The aim is to find the biaxial strain in the (0001) plane at which Ga2O3 (R-3c) has a minimum direct gap of 2.476 eV, to within 0.030 eV. Runs are made with LDA in FLEUR. Before these calculations, the structures had been relaxed with PBEsol. Only the following settings can be run: -2, -1, 0, +1 and +2 %.

Starting at -2 %, the value comes out as 3.153 eV. First run: extreme setting, value too high. Only the settings on one side remain, so 0 % comes next. Result: 2.919 eV. The last step went the right way but not far enough, so the next run is at +2 %, further on. It gives 2.491 eV. The result falls within the tolerance. No further runs are needed.